The target is a minimum direct gap of 13.387 eV for MgF2 (rutile), within 0.020 eV, and the setting to find is the biaxial strain in the (110) plane. The runs used DD-r2SCANH in VASP. Structure relaxation was done earlier, with r2SCAN. The setup allows runs at 0, +1, +2 and +3 % and at no other settings.

Run one, at +3 %: 13.289 eV. With the first run at the limit of the range giving a value that was too low, every remaining setting lies on one side of it. Next in line was +2 %, which gave 13.400 eV.

That is close enough to 13.387 eV, so no further runs are needed. Between the runs, interpolation gives 13.387 eV at about +2.12 %.